Which of 12 crystals that contain germanium has a bulk modulus of 61.4 GPa, within 6.0 GPa? We answer this by calculating one candidate at a time with MACE-MPA-0 in MACE.

Earlier calculations already give the volume per atom for every candidate. These values are collected in the following table.

```
candidate           volume per atom (Å³)
V2Mo2Si5Ge3 (Amm2)                 13.78
HfIn2GeO7 (Cm)                     14.62
CdAu2Ru2Ge (P-6m2)                 16.40
CoPdSiGe (P2_1)                    13.54
ZrHfGe2O8 (I-4)                    10.71
Si2Ge3Sn (Imm2)                    23.84
W5Si6Ge4 (Cm)                      14.20
Ni3PdSiGe (P2_1/m)                 12.32
TiCd2GeO6 (R3)                     12.06
GaAuGeTe4 (I-4)                    31.92
ZrTiGe (Cmcm)                      18.33
HfTi2Co3SiGe2 (Pm)                 14.04
```

Previous results for crystals that contain germanium suggest a rule we can use here: a larger volume per atom mostly comes with a lower bulk modulus. We pick candidates accordingly.

The first candidate is HfTi2Co3SiGe2. Its bulk modulus comes out as 177.6 GPa. Too high. The next candidate should have a larger volume per atom, so we take Si2Ge3Sn, whose volume per atom is 23.84 Å³. Result: 64.3 GPa. That meets the target of 61.4 GPa, so the search stops with this crystal.